## Determination of the share of As replaced by P required for a given density of Al3Ga2InAs6 (Cm)

The question is at which share of As replaced by P the density of Al3Ga2InAs6 (Cm) reaches 4.445 g/cm³, within 0.060 g/cm³. It is answered by calculations with PBEsol in VASP. At settings other than 0, 16.7, 66.7, 83.3 and 100 %, no runs could be done.

The first run, at 100 %, gives 3.418 g/cm³. The first run was made at one end of the available range of settings, and its value was too low. Only settings on one side therefore remain, and the next run, at 83.3 %, gives 3.636 g/cm³. A linear estimate from the last two results places the target near 21 %. The run is made at 16.7 %, the closest available setting, and yields 4.419 g/cm³. With this value the tolerance is met, and the search is complete.